Which pressure gives K2TeBrF6 (Fm-3m) a mean nearest-neighbour distance of 2.3450 Å, within 0.0030 Å? Each run is an r2SCAN calculation in VASP. Runs are limited to 0, 1, 2, 3 and 4 GPa.

First run at 0 GPa: 2.3920 Å. The last result is too high, and pressure usually brings the atoms closer together. The next run therefore uses 1 GPa and gives 2.3684 Å. From a linear estimate, the target lies at about 2.0 GPa. Running the nearest setting, 2 GPa: 2.3506 Å. Right direction, not far enough. Next at 3 GPa: 2.3360 Å. Neither 2 GPa nor 3 GPa gives a result within the tolerance, although the target of 2.3450 Å lies between them and no setting lies between the two. The nearer result comes from 2 GPa: 2.3506 Å. Interpolating linearly gives roughly 2.4 GPa for the setting that would hit the target.